**Share of Si replaced by As as a means to set the distance to the site's neighbours of NiPt3Si4 (Pm)**

The target is a distance to the site's neighbours of 2.6351 Å ± 0.0010 Å for NiPt3Si4 (Pm). The required share of Si replaced by As is found from r2SCAN runs in VASP. The accessible settings are restricted to 0, 6.25, 12.5 and 25 %.

We begin at 12.5 % and obtain 2.6375 Å. This is too high, and one run does not show the direction, so a second run follows at 25 %. It gives 2.6552 Å.

The step went the wrong way, so 6.25 %, on the other side, follows. It gives 2.6346 Å. With this result within tolerance, the search for 2.6351 Å ends. Interpolation between the runs places exactly 2.6351 Å at about 7.33 %.